## Finding the biaxial strain in the (100) plane that gives ZrHf2TiSe8 (P2) a chosen strain normal to the plane

At which biaxial strain in the (100) plane does the strain normal to the plane of ZrHf2TiSe8 (P2) come to -0.9 %, within 0.1 %? This is answered with rev-vdW-DF2 in VASP. Values can be obtained at -1.6, -0.8, +0.8 and +1.6 %, but not in between.

The first run, at +0.8 %, gives -0.4 %.

The next run uses +1.6 % and gives -0.9 %. This choice follows from the last result, which was too high, and from the fact that a crystal that is stretched in a plane usually gets thinner across it. With this, the target is reached. Two runs were needed in total.